# Finding the pressure that gives ZrAg (P4/nmm) a chosen basal-plane product of resistivity and mean free path

At which pressure does the basal-plane product of resistivity and mean free path of ZrAg (P4/nmm) equal 10.991 ×10⁻¹⁶ Ω m², within 0.050 ×10⁻¹⁶ Ω m²? Calculations with PBEsol in VASP 6.6.1 settle it. The search is limited to 0, 3, 6, 9 and 12 GPa. Runs cannot be made at any other setting.

First run: at 0 GPa, the value is 11.742 ×10⁻¹⁶ Ω m². Run one sat at the edge of the available settings. It came out too high. The remaining candidates all lie on one side. Next is 6 GPa. Its value is 11.202 ×10⁻¹⁶ Ω m².

The last two runs suggest, on a straight line, a setting of about 8.3 GPa. The nearest available one is 9 GPa. At 9 GPa, the value is 10.988 ×10⁻¹⁶ Ω m². This lies within the tolerance. The search took three runs.